Using PBE in VASP, I searched for the share of Sn replaced by Pb at which the calculated band gap of CsSnI3 (P4/mbm) equals 1.5 eV to within 0.1 eV. Calculations can be carried out only at the following settings: 0, 25, 50, 75 and 100 %.

The initial calculation at 50 % resulted in 1.1 eV. The result is too low, but one point cannot show the direction of change, so I added a run at 75 %. This gave 1.3 eV. A linear estimate from the last two runs places the target near 100 %. I therefore ran at 100 %, the closest setting available, and obtained 1.6 eV. With this value inside the tolerance, I stopped the search after three runs in total.